The aim here is to find the biaxial strain in the (001) plane that gives Zn3Ag3Ge2 (Pmm2) a volume per atom of 16.404 Å³, within 0.020 Å³. All runs use PET-OMAD-S, in UPET 0.3.1. Values can be obtained at 0, +0.8, +1.6 and +2.4 %, but not in between.

The first run, at +1.6 %, gives 16.298 Å³. The next run uses +2.4 % and gives 16.411 Å³. This choice follows from the last result, which was too low, and from the fact that stretching a crystal usually gives it more volume. That is within the tolerance, so no further run is needed. Between the runs, an interpolation gives +2.350 % as the setting for exactly 16.404 Å³.